Finding the right defect formation energy among titanium vacancies

Our candidates are 12 titanium vacancies. The goal is a defect formation energy of 10.960 eV, within 0.400 eV. Each calculation uses PBE in Quantum ESPRESSO 7.5 and covers one crystal.

The table below lists the outward shift of the neighbours for every candidate, taken from earlier calculations.

```
candidate,crystal structure,defect,mean outward shift of neighbours (Å)
Ti3NbSi4,Pmmm,"Ti vacancy (site 3 of 3), cell of 31 atoms",-0.1
ZrTiN2,P4/mmm,"Ti vacancy, cell of 31 atoms",0.1
TiC,rock salt,"Ti vacancy, cell of 31 atoms",0.1
TiTa3C4,Pm-3m,"Ti vacancy, cell of 31 atoms",0.1
Ti2SiGe,Pmmm,"Ti vacancy (site 1 of 2), cell of 31 atoms",-0.1
TiIrO4,Pmmm,"Ti vacancy (site 1 of 2), cell of 23 atoms",0.2
BaTiO3,Amm2,"Ti vacancy, cell of 29 atoms",0.2
Ti4ZnSiC2,P-6m2,"Ti vacancy (site 2 of 2), cell of 31 atoms",0.1
Ti4CN3,R-3m,"Ti vacancy (next to 3 C and 3 N), cell of 31 atoms",0.1
Ti2Cd,I4/mmm,"Ti vacancy, cell of 26 atoms",0.0
TiO,P-62m,"Ti vacancy (3-fold site), cell of 35 atoms",0.0
HfTiN,Pmn2_1,"Ti vacancy, cell of 23 atoms",0.1
```

Earlier results for titanium vacancies link the two properties: a larger outward shift of the neighbours mostly comes with a higher defect formation energy. This holds for titanium vacancies, and we use it to guide the choice. We start with the Ti vacancy in Ti4ZnSiC2. The result is 4.476 eV. We are below the target. So we look for a larger outward shift of the neighbours. The Ti vacancy in TiIrO4, at 0.2 Å, gives 10.810 eV. The search is over after two runs: this crystal is the one we were looking for.